# Selecting from crystals that contain indium by volume per atom

Among 8 crystals that contain indium, which has a volume per atom of 22.9 Å³, within 0.7 Å³? To find out, we calculated the volume per atom of one candidate at a time with SevenNet-l3i5+D3(BJ) in SevenNet.

The following table gives the known mean atomic mass of each candidate.

```
candidate   structure  mean atomic mass (u)
YInF6          P4/mmm                    40
NaMn2InTe4      I-42m                    95
ScInF6          P-3m1                    34
Al3InN4          Amm2                    31
AlIn3N4          P3m1                    53
GaInP2           P3m1                    62
In6TeSe2S3         Cm                    89
GaInAs2         P-4m2                    84
```

For crystals that contain indium, earlier results indicate that the volume per atom is mostly larger where the mean atomic mass is higher. The choice of candidates follows this trend.

1. For the first candidate, ScInF6, the calculation yields a volume per atom of 12.7 Å³.
2. The result falls short of the target, which points to a crystal with a higher mean atomic mass. For GaInP2, with 62 u, the value is 22.8 Å³.

The search is complete: this is the crystal being looked for.